This section searches 11 crystals of space group R32 that contain oxygen for one with a maximum zone-centre phonon frequency without LO shift of 791.6 cm⁻¹. A deviation of 7.0 cm⁻¹ is allowed. Each candidate is calculated separately with MACE-MPA-0+D3(BJ) in MACE 0.3.16.

Earlier calculations give the mean nearest-neighbour distance for every candidate. We collect them in the following table.

```
candidate  mean nearest-neighbour distance (Å)
Y2SnPbO6                                 2.116
LaYAl2O6                                 1.992
Y2TiPbO6                                 2.048
LuGaO3                                   2.054
CdSnO3                                   2.121
GeSnO3                                   2.022
HfAl2PbO6                                1.983
BaZrAl2O6                                2.007
LuYO3                                    2.204
BaTiAl2O6                                1.927
BaAl2SnO6                                2.012
```

Earlier results for crystals of space group R32 that contain oxygen show a trend. Those with a larger mean nearest-neighbour distance mostly have a lower maximum zone-centre phonon frequency without LO shift. We use this to guide the choice. I started with Y2SnPbO6. The calculation gives 616.0 cm⁻¹. Since the value is too low, the search moves to a smaller mean nearest-neighbour distance. The next candidate is BaTiAl2O6, with 1.927 Å. It gives 786.8 cm⁻¹. The result lies within the tolerance. This crystal is the answer, found after two runs.